AlGa4P5 (Imm2): setting band gap by biaxial strain in the (001) plane

Search over biaxial strain in the (001) plane for AlGa4P5 (Imm2). Target band gap: 2.050 eV ± 0.020 eV. Method HSE06@PBE, program GPAW. Before this step, each structure was relaxed with PBE. Only -3.6, -2.4, -1.2 and 0 % are open for calculation.

The first calculation, at 0 %, returns 2.297 eV.
Run one sat at the edge of the available settings and came out too high. With one side left to search, −1.2 % is next. Result: 2.173 eV.
A straight line through the last two runs reaches the target near −2.4 %. Nearest available setting −2.4 % gives 2.046 eV.
The target is met within tolerance after three runs. No further runs.